# The share of Al replaced by Cd that gives Al2AsP (Cm) a chosen distance to the site's neighbours

The task is to find the share of Al replaced by Cd that brings the distance to the site's neighbours of Al2AsP (Cm) to 2.5982 Å, within 0.0080 Å. Each run uses r2SCAN in VASP. Runs are possible at 0, 5.56, 8.33 and 16.67 % only.

The search begins at 5.56 %, which yields 2.5771 Å.
The result lies below the target. A second run at 8.33 % shows the direction and gives 2.5778 Å.
The last step moved the right way but not far enough, so the next run goes further, to 16.67 %. It gives 2.5966 Å.
This lies within the tolerance, so the search stops here.